# Selection of a crystal with a given mean nearest-neighbour distance from crystals that contain chromium

A mean nearest-neighbour distance of 2.994 Å, to within 0.020 Å, is sought among 13 crystals that contain chromium. One candidate at a time is calculated with SevenNet-0 in SevenNet 0.13.0.

The candidates are listed below together with their known mean atomic mass.

```
candidate   structure  mean atomic mass (u)
Ti2CrN3         P-3m1                  31.6
Ta3NbCr2N6         P3                  68.6
Cr2FeS4        spinel                  41.2
CrMoN2           P3m1                  44.0
CrGa2Fe        P4/mmm                  61.8
TaNbCrN3         Imm2                  61.3
BaCrSb2        I4/mmm                 108.2
CrFe2Si       Heusler                  47.9
CrNi3           P-6m2                  57.0
Cr5Ni4Pt       P4/mmm                  69.0
Ti4CrFe2Co        R3m                  51.8
NbCr2        P6_3/mmc                  65.6
VCr2Sn        Heusler                  68.4
```

Among crystals that contain chromium, those with a higher mean atomic mass have mostly been found to have a larger mean nearest-neighbour distance as well. The choice is guided accordingly.

A first calculation is made for CrGa2Fe, giving 2.540 Å. Too low a value calls for a higher mean atomic mass, and Cr5Ni4Pt, with 69.0 u, is calculated next, yielding 2.526 Å. For Cr5Ni4Pt, the rule of thumb fails, as the result departs from the target. Other factors besides the mean atomic mass must play a part, and the search proceeds. As the value lies below the target, BaCrSb2 is selected, having a higher mean atomic mass of 108.2 u. It gives 2.994 Å. This crystal is accordingly taken as the one that was looked for, and no further crystals are examined.